## Tuning the in-plane stress of BaTi2PbO6 (Pmm2) by biaxial strain in the (100) plane

To find the biaxial strain in the (100) plane at which the in-plane stress of BaTi2PbO6 (Pmm2) comes to 2.58 GPa within 0.30 GPa, we ran MACE-MPA-0 calculations in MACE. The possible settings were -3, -1.5, +1.5 and +3 %, and runs were restricted to these.

A first run was made at −3 % and gave −4.14 GPa.

Because more stretching needs more tensile stress and the last result was too low, the next setting followed directly: −1.5 %. Its run gave −1.82 GPa.

Following a straight line through the last two points, the target should be reached near +1.3 %. We used +1.5 %, the nearest available setting, and obtained 1.45 GPa.

A straight line through the last two runs reached the target at about +2.5 %. The nearest available setting was +3 %, which gave 2.62 GPa.

This was within the tolerance, so the search ended after four runs.